# Searching among crystals that contain indium for a given volume per atom

Among 14 crystals that contain indium, we look for one whose volume per atom is 12.60 Å³, to within 0.50 Å³. Each candidate is calculated in turn with r2SCAN, using the unnamed code. Before any calculation, we have the mean atomic mass of each candidate, as listed below.

```
candidate           mean atomic mass (u)
YIn3N4 (Pm-3m)                     61.17
InNi2Cu (P4/mmm)                   73.94
GaInCuO4 (R3m)                     44.58
GaIn2BP4 (Pm)                      54.26
Al2In2BiAs3 (Pm)                   89.67
In2AuPd2 (P3m1)                   127.89
In4CuPd (P4/mmm)                  104.87
Y2Sc3In3N8 (Cmm2)                  48.07
AlIn2B3N6 (P31m)                   31.09
Al3GaIn2P6 (P-4m2)                 47.18
LiIn3 (Cu3Au type)                 87.85
In2Au (P4/mmm)                    142.20
InAgO (P-42m)                      79.56
Ti2InC (P6_3/mmc)                  55.64
```

For crystals that contain indium, previous results indicate that the mean atomic mass and the volume per atom tend to rise together, those with a higher mean atomic mass mostly having a larger volume per atom. We use this to pick candidates. The first candidate is Ti2InC, whose volume per atom comes out as 15.01 Å³. The result lies above the target. We therefore turn to a crystal with a lower mean atomic mass, namely GaInCuO4 (44.58 u), and obtain 11.54 Å³. Joining the last two results by a straight line, we expect the target at a mean atomic mass of about 47.96 u. Among those left, Y2Sc3In3N8 (48.07 u) is nearest and gives 12.72 Å³. This crystal is therefore the one we were looking for.